### Finding the biaxial strain in the (100) plane that gives Fe7Ni (Pmmm) the density of states near the Fermi level I want

Which biaxial strain in the (100) plane brings the density of states near the Fermi level of Fe7Ni (Pmmm) to 1.228 states/eV per atom, within 0.006 states/eV per atom, can be answered with PBEsol calculations in VASP 6.6.1, and that is what was done here. Only -2, -1, 0, +1 and +2 % are available as settings for the runs.

The first run, at 0 %, gives 1.186 states/eV per atom. That is too low, and since a single run does not show which way to go, a second run was made at +1 %, giving 1.148 states/eV per atom. Drawing a straight line through the two most recent points puts the target near −1.1 %, so the next run is at −1 %, the closest setting available, and it yields 1.215 states/eV per atom.

The direction was right, but the step was too small. Going further, to −2 %, yields 1.229 states/eV per atom. The result is within the tolerance, which ends the search after four runs. An interpolation between the calculated points places exactly 1.228 states/eV per atom at about −1.93 %.

To keep track of everything, I have put all the runs in one table, in the order they were done.

| strain (%) | DOS within 0.2 eV of the Fermi level (states/eV per atom) |
|---|---|
| 0 | 1.186 |
| 1 | 1.148 |
| −1 | 1.215 |
| −2 | 1.229 |